## Which of the point defects in crystals that contain titanium has the defect formation energy we are after?

Here the goal is a defect formation energy of 2.707 eV, to within 0.200 eV, and the candidates are 13 point defects in crystals that contain titanium. Using MACE-MPA-0 in MACE, we calculate them one at a time.

Earlier calculations already give the outward shift of the neighbours of each candidate, as listed below.

| candidate | crystal structure | defect | mean outward shift of neighbours (Å) |
|---|---|---|---|
| TiAl4Cu | Cmmm | Al-on-Cu antisite, cell of 24 atoms | 0.041 |
| Zr2HfTiN4 | Pmm2 | N vacancy (site 1 of 4), cell of 31 atoms | 0.063 |
| Ti2SeS | Imm2 | S vacancy, cell of 31 atoms | 0.073 |
| ZrTiN2 | R-3m | Zr vacancy, cell of 27 atoms | 0.026 |
| TiTaAl6 | Cmmm | Al vacancy (site 1 of 3), cell of 31 atoms | -0.021 |
| TiSnPb2O6 | I4mm | Pb vacancy, cell of 29 atoms | 0.068 |
| Ti2AlMo | Heusler | Mo-on-Al antisite, cell of 32 atoms | -0.050 |
| TiGeO4 | Cmmm | Ti vacancy, cell of 23 atoms | 0.098 |
| Ti3NbO8 | Pmm2 | O vacancy (site 2 of 6), cell of 23 atoms | -0.230 |
| KLiTi4O8 | F-43m | O vacancy (4-fold site), cell of 27 atoms | 0.369 |
| SrTiNi2Sb2 | R3m | Sr vacancy, cell of 23 atoms | -0.022 |
| Ti4ZnSiC2 | P-6m2 | Ti vacancy (site 2 of 2), cell of 31 atoms | 0.081 |
| TiNbRu2 | P4/mmm | Ru vacancy, cell of 31 atoms | -0.130 |

Previous results give us a rule of thumb for point defects in crystals that contain titanium. When their outward shift of the neighbours is larger, their defect formation energy is mostly higher too, and this guides the choice.

The first candidate is the Al vacancy in TiTaAl6, with a defect formation energy of 2.043 eV. The result is below the target, so we turn to a crystal with a larger outward shift of the neighbours, namely the Zr vacancy in ZrTiN2 (0.026 Å), which gives 2.577 eV. This crystal fits the target of 2.707 eV, and the search ends here.